Tuning the mean nearest-neighbour distance of WO3 (P4/nmm) by biaxial strain in the (001) plane

The task is to locate the biaxial strain in the (001) plane at which WO3 (P4/nmm) reaches a mean nearest-neighbour distance of 1.804 Å, with a tolerance of 0.001 Å. Calculations were done with PBE in CP2K 2026.2. Only the following settings can be checked: -3, -2, -1 and 0 %.

At 0 %, the starting point, the result is 1.824 Å. Current result: too high. It is known that stretching a crystal usually moves its atoms apart. That points to −1 %, which gives 1.814 Å. From the last two points, a linear estimate places the target at about −2.0 %. The run at −2 %, the closest setting, returns 1.804 Å. That is within tolerance of the target, so the search stops here.